Effective hole mass across crystals that contain lanthanum and the search for a target value

The question here is which of 11 crystals that contain lanthanum has an effective hole mass of 1.39 mₑ, within 0.10 mₑ. The effective hole mass is calculated with PBE in VASP, one candidate at a time. Earlier calculations give the minimum direct gap for every candidate, as follows:

```
candidate   structure  minimum direct gap (eV)
La3NbO7          Cmcm                    3.079
La2Se2S         P-6m2                    1.583
LaLuCu2O4        C2/m                    2.599
La5AlO9            R3                    3.919
La4Hf3O12         R-3                    4.302
La3Ti2N3O4      I-4m2                    1.040
Li6LaYAs4        P2/m                    0.761
Ba2LaNbS6        C2/m                    0.783
LaB3O6             C2                    4.863
LaTaSi2O8         I-4                    3.162
CsLaZr2O6        Amm2                    3.417
```

Among crystals that contain lanthanum, a larger minimum direct gap has mostly gone with a larger effective hole mass in earlier results. That helped decide which candidate to try.

I started with LaTaSi2O8, which gave 1.27 mₑ.

That is too low, so the next candidate has a larger minimum direct gap: La5AlO9, with 3.919 eV. It gave 5.66 mₑ.

The value is too high, so the next choice was CsLaZr2O6, whose minimum direct gap is smaller at 3.417 eV. It came out at 1.44 mₑ.

That matches the target of 1.39 mₑ within the tolerance, so this is the crystal I was looking for. It took three runs to find it.